Which of 12 crystals of space group I-42m has a band gap of 1.2 eV, within 0.1 eV? We calculate the band gap with PBEsol in the unnamed code, one candidate at a time.

From earlier calculations, the mean nearest-neighbour distance of each candidate is known:

```
candidate,mean nearest-neighbour distance (Å)
MgAg2SiSe4,2.410
Mg2ZnCdSe4,2.501
CdAu2SnTe4,2.733
ZrZnCu2Se4,2.421
CdAu2GeTe4,2.689
In4Sn3Pb,3.014
TaNb3Ga4O16,1.964
ScAl2InO6,1.924
LaGa2BiO6,2.064
CdAu2SiTe4,2.631
Zn2GaAgSe4,2.447
Mo3P,2.452
```

We use a trend from earlier results. In crystals of space group I-42m, the band gap is mostly smaller when the mean nearest-neighbour distance is larger.

1. First candidate: In4Sn3Pb. Result: 0.0 eV.
2. Too low. We move to a smaller mean nearest-neighbour distance and pick Mg2ZnCdSe4, whose mean nearest-neighbour distance is 2.501 Å. This gives 1.6 eV.
3. A straight line through the last two results puts the target at a mean nearest-neighbour distance of about 2.629 Å. Of the remaining candidates, CdAu2SiTe4 comes nearest (2.631 Å). It gives 0.0 eV.

Result: no match. By the search rule and the data so far, the mean nearest-neighbour distance should lie between 2.501 Å and 2.631 Å. The remaining candidates all fall outside this range. Closest result: Mg2ZnCdSe4, with 1.6 eV.